A search was made for the thickness of a film with (11-20) faces at which the minimum direct gap of ZnCdSe2 (R3m) equals 1.592 eV to within 0.030 eV, using PBEsol as implemented in the unnamed plane-wave code. Calculations are available only at 4.1, 6.2, 8.3 and 10.3 Å, so the search is confined to these settings.

The search begins at 6.2 Å, where the value is 1.659 eV. To learn how the value responds, a second run at 8.3 Å follows the first, too high, result. It gives 1.583 eV. That result falls within the tolerance, which brought the search to an end.